Selection by elastic constant C44 from crystals with the wurtzite structure

I ask which of 9 crystals with the wurtzite structure has an elastic constant C44 of 23.1 GPa, within 0.8 GPa, and calculate the elastic constant C44 for one candidate at a time with PBE+D3 in GPAW.

The following table collects the mean nearest-neighbour distances of the candidates, taken from earlier calculations.

| candidate | mean nearest-neighbour distance (Å) |
|---|---|
| ZnTe | 2.638 |
| GaSb | 2.667 |
| GaAs | 2.478 |
| InSb | 2.835 |
| AlAs | 2.467 |
| CdSe | 2.640 |
| AlSb | 2.674 |
| ZnS | 2.330 |
| CdTe | 2.817 |

Earlier results for crystals with the wurtzite structure show that those with a larger mean nearest-neighbour distance mostly have a lower elastic constant C44, and I use this to guide the choice. A first calculation, for InSb, gives an elastic constant C44 of 16.4 GPa. Since the result lies below the target, I choose a candidate with a smaller mean nearest-neighbour distance. It is AlSb (2.674 Å), and the result is 23.3 GPa. This crystal meets the target of 23.1 GPa, so the search ends here.